Among 10 crystals that contain magnesium, we seek one whose formation energy is -2.14 eV/atom, to within 0.09 eV/atom. Each candidate is calculated in turn with MACE-MPA-0, using MACE. We begin from the values of mean nearest-neighbour distance found in earlier calculations, which are given for each candidate in the table.

| candidate | structure | mean nearest-neighbour distance (Å) |
|---|---|---|
| CaMgTi2O6 | I-42m | 2.030 |
| MgZnO2 | P-3m1 | 2.141 |
| Mg8ZnCdO10 | R-3m | 2.139 |
| Mg5Zn3O8 | R3m | 2.136 |
| MgGa2As2 | R-3m | 2.574 |
| MgGa6Fe6 | P6/mmm | 2.544 |
| MgAu4Sn | F-43m | 2.955 |
| Mg2Pd | P6_222 | 2.756 |
| Mg3Cu5SeS7 | P3m1 | 2.336 |
| CaMg2Bi2 | P-3m1 | 3.024 |

Among crystals that contain magnesium, a larger mean nearest-neighbour distance has mostly gone together with a higher formation energy in earlier results. We use this tendency to choose among the candidates.

Starting with CaMg2Bi2, we obtain -0.54 eV/atom.

Since the value is too high, the next candidate should have a smaller mean nearest-neighbour distance. We choose MgGa6Fe6 (2.544 Å), which gives -0.19 eV/atom.

For MgGa6Fe6, the value moved away from the target rather than toward it. The mean nearest-neighbour distance is therefore not the only factor, and the search goes on. As the result is too high, we proceed to CaMgTi2O6, whose mean nearest-neighbour distance of 2.030 Å is smaller. The calculation gives -3.07 eV/atom.

Joining the last two results by a straight line, we expect the target at a mean nearest-neighbour distance of roughly 2.196 Å. Among the candidates left, MgZnO2 (2.141 Å) is nearest, and its result is -2.13 eV/atom.

The result matches the target of -2.14 eV/atom within the tolerance, so this is the crystal we were looking for.